Calculations with PBE in the unnamed code are used to find the share of S replaced by Se at which the density of Ta3S4 (C2/m) comes to 10.257 g/cm³, within 0.060 g/cm³. The available runs cover 0, 25, 50, 75 and 100 % and nothing in between.

We start at 25 % and obtain 9.318 g/cm³. The result lies below the target, and one run cannot tell whether to raise or lower the setting. A second run at 50 % probes this and gives 9.716 g/cm³.

Treating the change between the last two runs as linear, we expect the target near 84 %. The run at 75 %, the nearest available, gives 10.044 g/cm³. A linear estimate based on the last two runs lands at about 91 %, so the next run uses 100 %, the nearest available setting. It gives 10.218 g/cm³. The value meets the target of 10.257 g/cm³ within the tolerance. The search is complete after four runs.